The task is to pick out, from 8 phosphorus-doped crystals that contain arsenic, one with a change in volume per atom of −0.486 % within 0.010 %. The candidates are calculated singly with PET-OMat-S+D3(BJ) in UPET.

Earlier calculations already give the distance to the site's neighbours of each candidate, listed below.

```
candidate    crystal structure                                                            defect  mean distance to neighbours (Å)
Al2In2Sb3As                 Pm                                         P-doped, cell of 32 atoms                            2.516
Al2In3As5                   Cm                                         P-doped, cell of 30 atoms                            2.509
Al2GaAs3                  Imm2                                         P-doped, cell of 30 atoms                            2.382
InAs                     I-4m2  P-doped, −3% biaxial strain in the (001) plane, cell of 32 atoms                            2.549
As2Te3                    R-3m                                         P-doped, cell of 35 atoms                            2.817
Al3SbAs2                  P3m1                                         P-doped, cell of 24 atoms                            2.416
Al2Ga2SbAs3                 C2                                         P-doped, cell of 32 atoms                            2.382
SbAs3Te6                P2_1/m                                         P-doped, cell of 40 atoms                            2.787
```

Previous calculations on phosphorus-doped crystals that contain arsenic show a pattern: where the distance to the site's neighbours is larger, the change in volume per atom is mostly larger as well. This steers our choice.

The search opens with P-doped Al2Ga2SbAs3. Its change in volume per atom is −0.823 %.

To bring the value up to the target, we chose a crystal with a larger distance to the site's neighbours, namely P-doped InAs at 2.549 Å. The result is −0.490 %.

With that, we have found the crystal we wanted, and no further candidates need checking.